**Selection by work function among films that contain rubidium**

Among 8 films that contain rubidium, a crystal with a work function of 2.30 eV is sought, within a tolerance of 0.08 eV. Each candidate is calculated in turn, with PBEsol in Quantum ESPRESSO. The mean nearest-neighbour distance of each candidate is known from earlier calculations and is listed below.

| candidate | crystal structure | film | mean nearest-neighbour distance (Å) |
|---|---|---|---|
| RbSn3(0001) | – | 8 Å, Rb at the surface | 3.13 |
| RbLi2Sn9(0001) | – | 8 Å, Li at the surface | 2.94 |
| RbBa2Sn9(0001) | – | 8 Å, Ba at the surface | 3.15 |
| Rb5Sr2Bi3(100) | I4/mmm | 8.8 Å | 3.56 |
| RbFe2As2(101) | I4/mmm | 3.6 Å | 2.54 |
| Rb2Pd3Se4(010) | Fddd | 5.5 Å | 2.61 |
| Rb2SbBr6(111) | Fm-3m | 6.1 Å | 2.87 |
| RbMnTe2(100) | I-4m2 | 8.6 Å | 2.86 |

The choice is guided by a trend seen in earlier results for films that contain rubidium: where the mean nearest-neighbour distance is larger, the work function is mostly smaller.

1. For Rb2SbBr6(111), the first candidate, the calculation gave 5.40 eV.
2. As the value is too high, the search moved to a larger mean nearest-neighbour distance, choosing Rb5Sr2Bi3(100) (3.56 Å). The calculation gave 2.32 eV.

The result matches the target of 2.30 eV, so this is the crystal that was looked for. The search took two runs.